For Fe3C (Pnma), the aim is to find the strain along [001] under uniaxial stress at which the density comes to 7.84 g/cm³, within 0.01 g/cm³, using PBE calculations in VASP 6.6.1. Only the settings -2, -1, 0, +1 and +2 % were available for the runs.

First, 0 % is tried, giving 7.87 g/cm³. It is known that stretching a crystal usually lowers its density. With the present value too high, the next run therefore uses +2 %, which yields 7.81 g/cm³. A straight line through the last two runs reaches the target at about +1.0 %. The nearest available setting is +1 %, and it gives 7.84 g/cm³. The tolerance is satisfied at this point, which concludes the search.